The volume per atom of Pd2PbO3 (Cmmm) was calculated with SIESTA 5.4.2 at the PBEsol level for several values of the pressure, until a value of 14.117 Å³ was reached within 0.200 Å³. Runs can be performed only at the settings 0, 4, 8 and 12 GPa, and no intermediate values are accessible.

The search was started at 0 GPa, where 14.595 Å³ was found. The value obtained so far was too high. Since pressure lowers the volume per atom, the search moved to 4 GPa, which gave 13.784 Å³. No setting was found that meets the tolerance. The results for 0 GPa and 4 GPa, two neighbouring settings, lie on either side of 14.117 Å³. With 13.784 Å³, 4 GPa comes closest. Interpolating linearly between the two results gives an estimate of about 2.4 GPa.